We want the pressure at which the density of LaC2 (I4/mmm) reaches 5.71 g/cm³, within 0.03 g/cm³, and we find it with PBE calculations in GPAW. Here the calculations cover 0, 4, 8 and 12 GPa and no other settings.

The first run, at 4 GPa, gives 5.50 g/cm³. Right now we are too low. Here the physics helps: pressure raises the density. That points us to 12 GPa, which gives 5.87 g/cm³. Fitting a straight line to the last two results, we land at roughly 8.5 GPa. The closest setting is 8 GPa, and there we get 5.70 g/cm³. That is within the tolerance, so we stop here after three runs.

Below, the runs appear in the order we made them, each one as described above.

| pressure (GPa) | density (g/cm³) |
|---|---|
| 4 | 5.50 |
| 12 | 5.87 |
| 8 | 5.70 |